# Finding the thickness of a film with (110) faces that gives a target density of states near the Fermi level for Ga2RhRu (Heusler)

The aim is the thickness of a film with (110) faces at which Ga2RhRu (Heusler) has a density of states near the Fermi level of 1.3 states/eV per atom (tolerance 0.1 states/eV per atom). Runs were done with PBEsol in VASP. Only 4.2, 6.3, 8.5 and 10.6 Å can be run, and nothing in between.

At 6.3 Å the result is 0.7 states/eV per atom.

Below the target, and one run cannot tell which way to move. At 10.6 Å: 0.5 states/eV per atom.

Since the last step went away from the target, a run at 4.2 Å on the other side gives 1.3 states/eV per atom.

This meets the target within the tolerance. Total: three runs.